# Finding the pressure that gives KLiTe (P4/nmm) its desired mean nearest-neighbour distance

At which pressure does the mean nearest-neighbour distance of KLiTe (P4/nmm) reach 2.98 Å, within 0.01 Å? Calculations with vdW-DF-C09 in SIESTA are used to answer this question. Calculations are available only at the following settings: 0, 1, 2 and 4 GPa.

Starting at 0 GPa gives a value of 3.07 Å. It is well established that pressure usually brings the atoms closer together. As the current result was too high, the setting 1 GPa was the sensible next choice, and it returned 3.03 Å. A linear estimate from the two most recent results points to roughly 2.2 GPa. The closest setting that can be used is 2 GPa, and it yields 3.00 Å. The last step went the right way but not far enough, so the next run is at 4 GPa, further on. It gives 2.94 Å. No setting met the target. The results at 2 GPa and 4 GPa, which are neighbouring settings, bracket 2.98 Å, yet neither lies within the tolerance. The closer of the two is 2 GPa, at 3.00 Å, and a straight-line interpolation between them reaches the target near 2.7 GPa.